Crystals that contain silicon screened for maximum zone-centre phonon frequency without LO shift

Which of 11 crystals that contain silicon has a maximum zone-centre phonon frequency without LO shift of 339.0 cm⁻¹, within 20.0 cm⁻¹? The maximum zone-centre phonon frequency without LO shift is calculated with PBEsol in VASP, one candidate at a time. The table below lists the mean nearest-neighbour distance of every candidate, taken from earlier calculations.

\begin{tabular}{lrr}
\hline
candidate & structure & mean nearest-neighbour distance (Å) \\
\hline
La2AlSi & Amm2 & 2.86 \\
CdSi2SnO6 & C2/c & 1.76 \\
NiRuSi2 & P2\_1 & 2.37 \\
CoNiSi2 & P4/mmm & 2.39 \\
Al2SiGeO7 & Cm & 1.71 \\
SrSi2 & P6/mmm & 2.67 \\
Hf2SiGeO8 & Cmm2 & 1.87 \\
CaSi2 & P4\_332 & 2.59 \\
TaSi & Cmmm & 2.58 \\
Mg2SiGeN4 & I-4 & 1.85 \\
Hf2TiSi3 & P-3m1 & 2.58 \\
\hline
\end{tabular}

Among crystals that contain silicon, a larger mean nearest-neighbour distance has mostly gone with a lower maximum zone-centre phonon frequency without LO shift in earlier results, and the search uses this as a guide.

1. First, CdSi2SnO6 is calculated. Its maximum zone-centre phonon frequency without LO shift is 993.0 cm⁻¹.
2. Since the value is above the target, the next candidate has a larger mean nearest-neighbour distance: SrSi2 at 2.67 Å, giving 416.7 cm⁻¹.
3. Linear estimate from the last two results: a mean nearest-neighbour distance of about 2.79 Å. Nearest remaining candidate: La2AlSi (2.86 Å). Result: 341.9 cm⁻¹.

This crystal meets the target of 339.0 cm⁻¹, and the search stops here.